For MgGeN2 (R3m), the thickness of a film with (11-20) faces was varied to bring the ionisation energy to 4.978 eV, within 0.010 eV. Each run was a PBEsol calculation in VASP 6.6.1. The only settings at which runs could be carried out were 4.8, 6.4, 8 and 9.6 Å.

At 6.4 Å, the first calculation gave 5.087 eV. The value was above the target. Since one run could not show the direction, a second run was made at 4.8 Å, which gave 5.159 eV.

Going the other way, the next run was made at 8 Å. It gave 4.979 eV. This met the target of 4.978 eV within the tolerance, so the search was complete.